At which pressure does the density of Co2Sn3Pb (Fmm2) come to 11.02 g/cm³, give or take 0.03 g/cm³? We answer this with HISS+SOC runs in the unnamed plane-wave code. The available settings are limited to 0, 2, 4, 6 and 8 GPa, and the answer must be sought among these.

Starting point 0 GPa, result 10.53 g/cm³. 4 GPa is the next setting to try, since the current value is too low and pressure raises the density. It comes out at 10.86 g/cm³. Drawing a straight line through the last two points puts the target near 5.9 GPa. So next is 6 GPa: 11.01 g/cm³. This falls within the tolerance of the target, and the search ends after three runs.

For the record, every run described so far is listed below in the order it was done.

| pressure (GPa) | density (g/cm³) |
|---|---|
| 0 | 10.53 |
| 4 | 10.86 |
| 6 | 11.01 |